We seek the strain along [111] under uniaxial stress at which AlAs (zinc blende) has a minimum direct gap of 1.818 eV, within 0.007 eV. The calculations use PBEsol in VASP. Only the following settings can be computed: -3, -2, -1 and 0 %.

The search begins at 0 %. This gives 1.896 eV.

An extreme setting was tried first. The value there is too high. Only one direction is left open. Setting -2 % is run next. It yields 1.820 eV. This is close enough. The search is complete after two runs.